The density of B2SbAs (P-4m2) was to be brought to 5.664 g/cm³, within 0.030 g/cm³, by choice of the pressure. The runs used PBEsol in SIESTA. Runs were possible only at the following settings: 0, 4, 8 and 12 GPa.

The run at 4 GPa came first and gave 5.847 g/cm³. So far the value had been too high. It is known that pressure raises the density. On that basis 0 GPa was chosen next, and it gave 5.663 g/cm³. The value lay within the tolerance, which ended the search.